Which of 9 crystals of space group Amm2 has a maximum zone-centre phonon frequency without LO shift of 718 cm⁻¹, within 20 cm⁻¹? This is found by calculations with r2SCAN in the unnamed code, one candidate at a time.

For each candidate, volume per atom has already been calculated. The results are given in the table.

<table>
<tr><th>candidate</th><th>volume per atom (Å³)</th></tr>
<tr><td>Ta2NbCN2</td><td>11.63</td></tr>
<tr><td>Al4AsP3</td><td>21.11</td></tr>
<tr><td>AlGa2InP4</td><td>21.61</td></tr>
<tr><td>Ga4AsP3</td><td>20.85</td></tr>
<tr><td>NbGaPb2O6</td><td>12.87</td></tr>
<tr><td>Al4SbAs3</td><td>24.46</td></tr>
<tr><td>In4AsP3</td><td>26.42</td></tr>
<tr><td>Al3InSb4</td><td>30.80</td></tr>
<tr><td>AlInBi2</td><td>28.38</td></tr>
</table>

For crystals of space group Amm2, earlier results indicate that a larger volume per atom mostly goes with a lower maximum zone-centre phonon frequency without LO shift. The candidates are chosen with this in mind.

First, AlGa2InP4 is calculated. The result is 416 cm⁻¹. The value is too low. The next candidate, Ta2NbCN2, has a smaller volume per atom (11.63 Å³). For it, 763 cm⁻¹ is obtained. By a linear estimate, a volume per atom of about 12.92 Å³ is needed. The closest remaining candidate is NbGaPb2O6 (12.87 Å³). The result is 705 cm⁻¹. With this crystal, the search is complete after three runs.